**Finding a crystal with a wanted electron affinity among films with (110) faces**

Which of 13 films with (110) faces has an electron affinity of 4.1 eV, within 0.1 eV? To find out, I calculated the electron affinity of the candidates one at a time with PBEsol in Quantum ESPRESSO.

For each candidate, the band gap has been calculated previously and is given in the following table.

```
candidate,crystal structure,film,band gap (eV)
Cd2SeS(110),–,"8 Å, S at the surface",0.359
ZnBeO2(110),I-42d,6.0 Å,2.740
Zn2SO(110),P4/mmm,7.1 Å,0.454
InAgS2(110),I-42d,4.1 Å,2.000
GeSnSeS(110),Pmc2_1,14.6 Å,0.736
SrCaPCl(110),P4/mmm,6.1 Å,1.028
C(110),diamond,"3.8 Å, H-capped",2.769
MgS(110),rock salt,9.2 Å,1.429
Al5Ga2N7(110),–,"11 Å, Ga at the surface",2.436
CsF(110),rock salt,6.3 Å,4.103
ZrO2(110),I4_1/amd,8.5 Å,3.608
BeSe(110),zinc blende,5.4 Å,1.678
NaAgO(110),I4/mmm,19.9 Å,1.388
```

To choose the next candidate, I relied on earlier results for films with (110) faces: those with a larger band gap mostly show a smaller electron affinity. For Zn2SO(110), the first candidate, the result was 4.7 eV. As the value was too high, I moved to SrCaPCl(110), whose band gap of 1.028 eV is larger. It gave 2.6 eV. On a straight line through the two latest results, the target corresponds to a band gap of about 0.618 eV. Among the remaining crystals, GeSnSeS(110) is closest at 0.736 eV. It gave 4.1 eV. This is the crystal sought. The search took three runs in total.